We search 14 bismuth-doped crystals for a substitution energy of 4.7 eV within 0.3 eV, running PBEsol in VASP 6.6.1 for one candidate after another. The distance to the site's neighbours of each candidate is known from earlier calculations:

```
candidate  crystal structure                      defect  mean distance to neighbours (Å)
AuSb2                   Pa-3  Bi-doped, cell of 24 atoms                             2.88
Si2GeN4                 Imma  Bi-doped, cell of 28 atoms                             2.18
Ge2Sb2Te5                 Cm  Bi-doped, cell of 36 atoms                             3.11
Mg2ZnO3                P-3m1  Bi-doped, cell of 24 atoms                             2.34
TiO2                    Pbcn  Bi-doped, cell of 24 atoms                             2.19
NiSb2O4             P4_2/mbc  Bi-doped, cell of 28 atoms                             2.13
HfNbO4                 P-4m2  Bi-doped, cell of 24 atoms                             2.41
Ti5Sn3              P6_3/mcm  Bi-doped, cell of 32 atoms                             2.94
Ge7Sn                   P3m1  Bi-doped, cell of 32 atoms                             2.72
CoSbS                 Pmn2_1  Bi-doped, cell of 24 atoms                             2.56
ZnSiAs2                I-42d  Bi-doped, cell of 32 atoms                             2.74
MgZnSi2O6                 R3  Bi-doped, cell of 40 atoms                             2.33
Zr2Hf2C3N               R-3m  Bi-doped, cell of 32 atoms                             2.44
Mg3Ag2Te4              P-43m  Bi-doped, cell of 36 atoms                             2.86
```

Among bismuth-doped crystals, a larger distance to the site's neighbours has mostly gone with a lower substitution energy in earlier results. The search uses this to pick candidates. First, Bi-doped Si2GeN4 is calculated, giving a substitution energy of 6.1 eV. Too high. The next candidate, Bi-doped MgZnSi2O6, has a larger distance to the site's neighbours of 2.33 Å and gives 8.1 eV. This runs against the rule of thumb. The result for Bi-doped MgZnSi2O6 lies further from the target, so the distance to the site's neighbours does not tell the whole story. Since the value is too high, we choose Bi-doped Ge7Sn, whose distance to the site's neighbours is larger at 2.72 Å. The result is 0.8 eV. A straight line through the two latest results suggests a distance to the site's neighbours of about 2.51 Å. The next run is for Bi-doped CoSbS, at 2.56 Å, and gives 0.6 eV. Contrary to the rule of thumb, Bi-doped CoSbS moved the result away from the target. The distance to the site's neighbours alone does not decide. Since the value is too low, we choose Bi-doped Mg2ZnO3, whose distance to the site's neighbours is smaller at 2.34 Å. The result is 4.6 eV. With this result, the sought crystal is found and the search is complete.